The question is which of 8 crystals of space group P3m1 that contain tellurium has a minimum direct gap equal to 0.433 eV to within 0.010 eV. Candidates are calculated one after another with WC, using FLEUR. Prior to these calculations, all structures were relaxed with rev-vdW-DF2. The following table gives the mean atomic mass of every candidate, which is available in advance.

| candidate | mean atomic mass (u) |
|---|---|
| WMo3Te6Se2 | 116.27 |
| GeBiSb3Te7 | 128.34 |
| ScGeSb3Te7 | 114.67 |
| WMoTe2S2 | 99.85 |
| Ge2BiSbTe5 | 123.78 |
| ScGe2SbTe5 | 105.55 |
| YGeSb3Te7 | 118.33 |
| Mo2TeSe2S | 84.92 |

Selection rule, valid for crystals of space group P3m1 that contain tellurium: a higher mean atomic mass mostly indicates a smaller minimum direct gap, according to earlier results.

Run 1, Mo2TeSe2S: 0.759 eV. Above target. Selecting a higher mean atomic mass: ScGe2SbTe5, mean atomic mass 105.55 u, result 0.432 eV. This is the crystal that was looked for. No further candidates are examined.